### Finding the biaxial strain in the (0001) plane that gives VOF (R-3) the wanted in-plane stress

What we want is the biaxial strain in the (0001) plane at which VOF (R-3) has an in-plane stress of -1.949 GPa, give or take 0.400 GPa. To find it, we run LDA calculations in VASP 6.6.1. Here the choice is fixed in advance: a run is possible at -1.6, -0.8, +0.8 and +1.6 % and at no other setting.

Our first run is at +0.8 %, and it returns 1.925 GPa. Here is the reasoning. The value is too high, and more stretching needs more tensile stress. Following that, we pick -1.6 % and get -4.133 GPa.

If the change were linear, the target would be at about -0.73 %. Nearest to that is -0.8 %, and the run there gives -1.966 GPa. Here the result is inside the tolerance, and the search is done after three runs.

All the runs just described are collected below, in the order they were carried out.

| strain (%) | in-plane stress (GPa) |
|---|---|
| 0.8 | 1.925 |
| -1.6 | -4.133 |
| -0.8 | -1.966 |